## Adjustment of biaxial strain in the (001) plane to reach the required in-plane stress of TiSiO4 (F-43m)

The objective was an in-plane stress of 1.291 GPa (tolerance 0.100 GPa) for TiSiO4 (F-43m), adjusted through the biaxial strain in the (001) plane. Runs were done in GPAW with PBE. The available runs covered -1.5, -0.75, +0.75 and +1.5 %, and nothing in between or beyond.

A first calculation at +0.75 % returned 0.626 GPa.

Because more stretching needs more tensile stress, and because the value so far was too low, the search continued with +1.5 %. This run gave 1.249 GPa. That value lay within the tolerance, and the search was closed.